Tuning the transverse strain of Zn2SeS (P3m1) by strain along [11-20] under uniaxial stress

Using r2SCAN+D3(BJ)-ATM in the unnamed plane-wave code, we search for the strain along [11-20] under uniaxial stress that gives Zn2SeS (P3m1) a transverse strain of 0.3 %, within 0.1 %. The settings available for the runs were -2, -1, +1 and +2 %, and no others.

We start at +2 %, which gives -0.6 %. The value so far is too low. Since a crystal that is stretched in one direction usually shrinks across it, the next setting should lie on the side that corrects this, so we try +1 %, which gives -0.3 %. Going by a straight line through the last two runs, the target lies at about -1.0 %. So the next run is at -1 %, the nearest possible setting, which gives 0.3 %. With this result inside the tolerance, we can stop the search.